We look for a crystal among 10 crystals of space group Fm-3m that contain oxygen with a shear modulus of 61 GPa. A result within 1 GPa counts. Each candidate is calculated on its own with MACE-MPA-0 in MACE 0.3.16. Below is the formation energy of each candidate. These numbers are from earlier calculations.

| candidate | formation energy (eV/atom) |
|---|---|
| Ca2SiGeO6 | -2.6328 |
| ZrNbPb2O6 | -2.3089 |
| Ba2NbAlO6 | -3.0251 |
| Ba2BiAsO6 | -2.0709 |
| Ba2TiTaO6 | -3.1652 |
| KZr2AlO6 | -2.3506 |
| Sr2MgOsO6 | -2.3756 |
| SrSn2PbO6 | -1.9257 |
| Sr2ZnTeO6 | -2.1554 |
| Ti2SnPbO6 | -2.3873 |

The choice was guided by earlier results for crystals of space group Fm-3m that contain oxygen. In that group, those with a higher formation energy mostly have a lower shear modulus. The first candidate is Ti2SnPbO6. Its shear modulus comes out as 86 GPa. Since the result is too high, we look for a higher formation energy. Ba2BiAsO6 has -2.0709 eV/atom. Its result is 58 GPa. A straight line through the last two results puts the target at a formation energy of about -2.1048 eV/atom. Of the crystals left, Sr2ZnTeO6 comes closest, at -2.1554 eV/atom. It gives 61 GPa. That matches the target of 61 GPa within the tolerance. The search ends with this crystal.